Which pressure brings the lattice parameter b of SiGeSnS6 (Cc) to 12.65 Å, give or take 0.04 Å? The calculations below, done with PBE in VASP 6.6.1, settle it. The available runs are at 0, 1, 2 and 3 GPa, and computing at any other setting was not possible.

A first run at 0 GPa yields 13.16 Å. The value so far is too high. Since pressure usually shortens the lattice parameters, the next setting to try is 1 GPa, which gave 12.90 Å. From a linear estimate through the last two runs, the target should be near 2.0 GPa. The closest available setting, 2 GPa, gives 12.64 Å. Close enough: the result is within tolerance, and three runs were needed in total.

For reference, this table lists every run from the steps above, in order.

| pressure (GPa) | b (Å) |
|---|---|
| 0 | 13.16 |
| 1 | 12.90 |
| 2 | 12.64 |